Which of 11 crystals that contain aluminium has a volume per atom of 25.9 Å³, within 0.6 Å³? The volume per atom is calculated for one candidate at a time. The calculations use vdW-DF3-opt2 in Quantum ESPRESSO.

The table below shows the known mean atomic mass of each candidate.

```
candidate    structure  mean atomic mass (u)
ZnAlSbSe           R3m                    73
TiAlPt2         P4/mmm                   116
AlBN2             P3m1                    16
AlAgS2            P3m1                    50
ZnAlAsSe           R3m                    62
AlNi         CsCl type                    43
AlGeTe3          P-31m                    96
Al3Ga2InP6        P3m1                    43
AlGaSbP           P3m1                    62
Ti2Al         P6_3/mmc                    41
Al3Co4SiGe4      I-42m                    53
```

Earlier results for crystals that contain aluminium show a trend. Those with a higher mean atomic mass mostly have a larger volume per atom. This guides the choice. Start with AlAgS2. The calculation gives 18.3 Å³. That is too low. So the next crystal should have a higher mean atomic mass. The choice is AlGeTe3, with a mean atomic mass of 96 u. It gives 29.8 Å³. A straight line through the last two results puts the target at a mean atomic mass of about 80 u. Among the crystals left, ZnAlSbSe comes nearest, at 73 u. It gives 26.3 Å³. That is close enough to 25.9 Å³. So this crystal is the answer. It took three runs.